The target is an ionisation energy of 6.5 eV, with a tolerance of 0.1 eV. There are 10 films with (001) faces to choose from. Each ionisation energy comes from an optB88-vdW calculation in CP2K.

The following values of the band gap were calculated earlier. There is one per candidate.

| candidate | crystal structure | film | band gap (eV) |
|---|---|---|---|
| HfO2(001) | P2_1/c | 10.3 Å | 3.72 |
| GeO2(001) | – | 9 Å, O at the surface | 2.01 |
| CsI3(001) | Pnma | 10.1 Å | 1.56 |
| TlBr(001) | rock salt | 16.9 Å | 2.36 |
| PbSe(001) | rock salt | 9.3 Å | 0.88 |
| KVSe2(001) | C2/c | 7.8 Å | 0.29 |
| Ge5S2O8(001) | – | 9 Å, S at the surface | 1.45 |
| Ge5Se2O8(001) | – | 9 Å, Se at the surface | 1.12 |
| ZrTiO4(001) | P2_12_12 | 11.4 Å | 2.46 |
| ZnWO4(001) | P2/c | 7.4 Å | 2.82 |

For films with (001) faces, earlier data link band gap and ionisation energy. A larger band gap mostly comes with a higher ionisation energy. The search follows this link.

The first crystal tried is GeO2(001), with an ionisation energy of 8.2 eV. This lies above the target. Next is PbSe(001), whose band gap is smaller, at 0.88 eV. Its result is 4.7 eV. By a straight line through the last two results, the target lies near a band gap of 1.46 eV. The next candidate is Ge5S2O8(001), with 1.45 eV. It gives 7.0 eV. A linear estimate from the last two results points to a band gap near 1.33 eV. The closest remaining candidate is Ge5Se2O8(001) (1.12 eV). Its result is 6.5 eV. The value for Ge5Se2O8(001), 6.5 eV, is within the tolerance. The search is complete.